This record asks which of 9 crystals that contain cadmium has a formation energy of -0.57 eV/atom, to within 0.04 eV/atom. The formation energy is calculated for one candidate at a time with RPBE in GPAW 26.7.0. The candidates and their volumes per atom, as obtained in earlier calculations, are as follows:

```
candidate        volume per atom (Å³)
CdZnS2 (P-4m2)                 23.767
Cd2TeO (P3m1)                  26.329
CdF2 (fluorite)                14.238
CaCdPCl (Pmm2)                 25.608
CdSiO3 (R-3c)                   9.776
CdTe (wurtzite)                37.564
SrCdPCl (Pmm2)                 28.978
Cd2TeSe (R3m)                  34.077
Cd2TeSe (P3m1)                 34.091
```

Earlier work on crystals that contain cadmium suggests that their volumes per atom and formation energies mostly rise together, a larger volume per atom going with a higher formation energy. That guided the selection here.

A first calculation for CaCdPCl returns -0.96 eV/atom. Too low. Moving to a larger volume per atom, the search takes Cd2TeSe (R3m), at 34.077 Å³, which returns -0.56 eV/atom. The search ends with this crystal, whose result is within the tolerance.